Finding a crystal with a given transverse speed of sound among crystals of two elements

This search looks through 12 crystals of two elements for a transverse speed of sound of 2.14 km/s, within 0.07 km/s. I ran PBE+D3(BJ) calculations in GPAW for one candidate after another.

The table below gives the volume per atom of each candidate, taken from earlier calculations.

\begin{tabular}{lr}
\hline
candidate & volume per atom (Å³) \\
\hline
BaCl2 (Pnma) & 29.1 \\
NaZn3 (Cu3Au type) & 16.8 \\
GeS2 (I-42d) & 23.0 \\
ZnTe (zinc blende) & 28.0 \\
TiS2 (Pa-3) & 17.4 \\
PtSe2 (CdI2 type) & 19.7 \\
AlSb (zinc blende) & 29.0 \\
RbCl (rock salt) & 35.7 \\
RuSe2 (Pa-3) & 17.4 \\
ZnSe (zinc blende) & 22.5 \\
InSe (rock salt) & 24.8 \\
BN (wurtzite) & 5.9 \\
\hline
\end{tabular}

I guide the choice by a trend seen in earlier results for crystals of two elements: those with a larger volume per atom mostly have a lower transverse speed of sound. My first calculation was for BN. It gave 10.59 km/s. To bring the value down, I picked BaCl2, with a larger volume per atom (29.1 Å³), and got 1.78 km/s. A straight line through the last two results puts the target at a volume per atom of about 28.2 Å³. Of the remaining candidates, ZnTe comes nearest (28.0 Å³), and it gave 2.02 km/s. Since the value falls short of the target, I took InSe, whose volume per atom is smaller at 24.8 Å³. The result was 1.51 km/s. Against the rule of thumb, InSe moved away from the target. Since the volume per atom does not decide everything, I carried on. To bring the value up, I picked GeS2, with a smaller volume per atom (23.0 Å³), and got 2.19 km/s. This is the crystal the search was meant to find, and no further candidates need checking.